### Target longitudinal speed of sound among crystals of space group P2/m that contain carbon

Among 10 crystals of space group P2/m that contain carbon, one with a longitudinal speed of sound of 8.296 km/s, within 0.100 km/s, is sought. Candidates are calculated one at a time with PET-MAD-S 1.6 in UPET.

Earlier calculations provide the volume per atom of every candidate, listed below.

| candidate | volume per atom (Å³) |
|---|---|
| TiTa2NbC4 | 10.90 |
| Hf3Mo3CN5 | 10.98 |
| Hf3Nb3CN5 | 11.37 |
| V6CN5 | 8.68 |
| HfTaC2 | 11.71 |
| Ta2Mo2CN | 12.90 |
| Ti2NbMoC4 | 10.48 |
| Li3AgB4C4 | 8.35 |
| Nb6CN5 | 10.96 |
| Ta6CN5 | 10.81 |

Earlier results for crystals of space group P2/m that contain carbon show that a larger volume per atom mostly goes with a lower longitudinal speed of sound. This guides the choice among the candidates.

Ta2Mo2CN comes first and gives 5.469 km/s. Too low, hence a smaller volume per atom. Ti2NbMoC4, at 10.48 Å³, gives 8.317 km/s. This crystal meets the target 8.296 km/s within the tolerance and ends the search after two runs.